# Searching crystals that contain mercury for a wanted Young's modulus

In this exercise, the Young's modulus of 9 crystals that contain mercury is calculated one at a time with PET-OMAD-S in UPET until one comes within 2.00 GPa of 34.20 GPa.

Known from earlier calculations, the mean nearest-neighbour distance of each candidate is given in the following table.

```json
[
  {"candidate": "CdHgTeSe (Pmm2)", "mean nearest-neighbour distance (Å)": 2.70},
  {"candidate": "CdHgTeSe (P3m1)", "mean nearest-neighbour distance (Å)": 2.69},
  {"candidate": "HgGeAsN (P3m1)", "mean nearest-neighbour distance (Å)": 2.10},
  {"candidate": "RbHgBr3 (cubic perovskite)", "mean nearest-neighbour distance (Å)": 2.98},
  {"candidate": "MgZn4HgSe2S4 (Cm)", "mean nearest-neighbour distance (Å)": 2.37},
  {"candidate": "Cd2HgSe2S (Imm2)", "mean nearest-neighbour distance (Å)": 2.59},
  {"candidate": "Cs2HgSnTe4 (I-42m)", "mean nearest-neighbour distance (Å)": 3.04},
  {"candidate": "HgZnTe2 (P6_3mc)", "mean nearest-neighbour distance (Å)": 2.68},
  {"candidate": "HgBiAs (R3m)", "mean nearest-neighbour distance (Å)": 2.88}
]
```

The choice is guided by earlier results for crystals that contain mercury, where a lower Young's modulus is mostly found together with a larger mean nearest-neighbour distance.

First, HgZnTe2 is calculated, giving 40.21 GPa. Since the result is too high, we pick a crystal with a larger mean nearest-neighbour distance, namely CdHgTeSe (Pmm2) (2.70 Å), and get 34.98 GPa. Since the result lies within the tolerance, the search is over and this crystal is the one sought.